Candidates: 8 crystals of space group Cmmm that contain oxygen. Target band gap: 1.407 eV, within 0.100 eV. Method: HSE03 in the unnamed code, one candidate at a time. Before these calculations, each structure was relaxed with PBE.

The mean atomic mass of all candidates is already at hand:

```
candidate,mean atomic mass (u)
MgZnO2,30
W2MoO9,51
Ba2SrTi3O9,43
PbC3O8,31
TaBiSe2O2,97
BiSbSe2O2,87
SiGeO4,27
Ge3PbO8,46
```

For crystals of space group Cmmm that contain oxygen, mean atomic mass and band gap tend to move in opposite directions. Earlier results show a higher mean atomic mass mostly paired with a smaller band gap. This steers the choice.

Candidate one is W2MoO9. Result: 1.002 eV. The result falls short of the target. So the search moves to a lower mean atomic mass, picking Ge3PbO8 (46 u). The result is 1.426 eV. The result matches 1.407 eV. This crystal is the answer.